# Setting the pressure to get the target minimum direct gap for TiSi2O6 (C222)

My goal was a minimum direct gap of 4.373 eV for TiSi2O6 (C222), within 0.010 eV, by adjusting the pressure. I did the calculations in GPAW 26.7.0 at the PBEsol level. Of all the settings, only 0, 2, 4 and 6 GPa are open to me for runs.

I began with 6 GPa, which gave 4.503 eV. The value from my first run was too high, and that run had used the last setting available in that direction. That left one side only, so I tried 4 GPa and got 4.449 eV. Following a straight line through the last two results, I expected the target near 1.2 GPa. So I tried 2 GPa, the nearest setting, and got 4.369 eV. This is close enough to 4.373 eV, and the search ended with that run.

For reference, this table lists every run from above in the order it was made.

| pressure (GPa) | minimum direct gap (eV) |
|---|---|
| 6 | 4.503 |
| 4 | 4.449 |
| 2 | 4.369 |